Finding the shear strain between [010] and [100] that gives AlW3Mo4 (P2) a chosen mean nearest-neighbour distance

The aim is to find the shear strain between [010] and [100] that brings the mean nearest-neighbour distance of AlW3Mo4 (P2) to 2.694 Å, to within 0.001 Å. Calculations use PET-MAD-S 1.6 in UPET. Only the settings 0, +1.2, +2.4 and +3.6 % are available for runs.

At 0 %, the first result is 2.700 Å. Since the opening run used a limiting setting and its value was too high, only one side is left to try. Running +2.4 % next gives 2.693 Å. After two runs, +2.4 % gives 2.693 Å, which meets the target of 2.694 Å. Exactly 2.694 Å should lie near +2.06 %, by interpolation between the runs.